Which strain along [11-20] under uniaxial stress gives Cu2SeS (P3m1) a volume per atom of 18.330 Å³? The tolerance is 0.004 Å³. Runs with rev-vdW-DF2 in VASP 6.6.1 settle this. Each run must use one of the settings -1.5, -1, -0.5 and 0 %.

Starting at 0 % gives a value of 18.411 Å³. The result up to now is too high. The relevant fact is that stretching a crystal usually gives it more volume. This points toward −1 %. At −1 % the value is 18.356 Å³. A linear estimate from the last two runs puts the target near −1.47 %. The run is made at −1.5 %, the closest setting. The result is 18.330 Å³. The tolerance is met. The search is complete after three runs.